For NaCuO (I4/mmm), the task is to tune the biaxial strain in the (001) plane until the density is 3.75 g/cm³ to within 0.01 g/cm³. The calculations were done with PBE in Quantum ESPRESSO 7.5. We can only run at -3.6, -2.4, -1.2 and 0 %, which means the closest match among those is the best we can report.

The first run, at 0 %, gives 3.63 g/cm³.

The value so far is too low. Since stretching a crystal usually lowers its density, the next setting to try is −1.2 %, which gave 3.69 g/cm³.

A straight-line fit to the last two runs points to about −2.4 %. The nearest setting is −2.4 %, with a result of 3.75 g/cm³.

This one is inside the tolerance, which ends the search.